## MgZnO2 (Cm): the pressure at which a target minimum direct gap is reached

For MgZnO2 (Cm), the pressure is to be found at which the minimum direct gap comes to 1.970 eV, with a tolerance of 0.005 eV. The runs are done with WC in GPAW 26.7.0. The calculations were done on structures that had previously been relaxed with r2SCAN. Runs may be carried out at 0, 2, 4 and 6 GPa, and at no other settings.

At 0 GPa, a value of 1.894 eV is found in the first run. Too low a value was returned by the first run, made at an extreme setting. This left settings on a single side, of which 4 GPa was taken next. It gave 1.969 eV. Since the tolerance is satisfied, the search stops at this point, after two runs.